Determination of the biaxial strain in the (001) plane at which MgS (rock salt) attains a target volume per atom

For MgS (rock salt), the biaxial strain in the (001) plane giving a volume per atom of 16.854 Å³, with a tolerance of 0.050 Å³, was searched for. The calculations were carried out at the PBEsol level using Quantum ESPRESSO 7.5. Calculations can be performed only at the following settings: -2, -1, 0, +1 and +2 %.

At 0 %, a value of 17.374 Å³ was obtained in the first run. So far the result is too high. It is known that stretching a crystal usually gives it more volume. Accordingly, −2 % is chosen as the next setting, and 16.871 Å³ is obtained. The tolerance is met, and the search is concluded with two runs in total.